Using PBEsol in VASP, calculate the volume per atom of 8 crystals of four elements one by one until one comes to 16.023 Å³ within 0.500 Å³. Known mean atomic mass for all candidates:

<table>
<tr><th>candidate</th><th>mean atomic mass (u)</th></tr>
<tr><td>La2NiSiO6 (P4/mmm)</td><td>46.1</td></tr>
<tr><td>In4BSb2P3 (Cm)</td><td>80.7</td></tr>
<tr><td>ZrHfSeO3 (Pmm2)</td><td>66.1</td></tr>
<tr><td>LaAlAg2O4 (C2/m)</td><td>55.7</td></tr>
<tr><td>AlInSbP (P3m1)</td><td>73.6</td></tr>
<tr><td>BaSr2Nb2O8 (R3m)</td><td>48.2</td></tr>
<tr><td>TiNb2VO8 (Cm)</td><td>34.4</td></tr>
<tr><td>ZrHfTi6Si8 (Cmmm)</td><td>48.8</td></tr>
</table>

Past results for crystals of four elements: where the mean atomic mass is higher, the volume per atom is mostly larger too. Choosing candidates on that basis. First candidate: TiNb2VO8, volume per atom 12.526 Å³. Since the last result is too low, tried La2NiSiO6 (a higher mean atomic mass, 46.1 u) and got 10.761 Å³. The result for La2NiSiO6 moved away from the target, against the rule of thumb, so mean atomic mass is not all that counts. Carrying on. Result below target. Next candidate ZrHfSeO3, whose mean atomic mass of 66.1 u is higher. It gives 15.570 Å³. This crystal meets the target of 16.023 Å³. Search ended after three runs.